The question for GaN (wurtzite) is which share of Ga replaced by Al puts its effective electron mass at 0.292 mₑ, allowing 0.004 mₑ either way. We find out with PBEsol+D3(BJ) calculations in GPAW. The settings available for the runs were 0, 33.3, 66.7, 83.3 and 100 %, and no others.

Our first run is at 100 %, and it comes out at 0.303 mₑ. Our first run used the outermost setting there is, and the value it gave is too high. That leaves just one side to explore, so we move on to 66.7 %, which yields 0.280 mₑ.

Drawing a straight line through the last two results, we expect the target at about 84 %. The nearest setting we can use is 83.3 %. It gives 0.294 mₑ. With this result inside the tolerance, we can stop the search.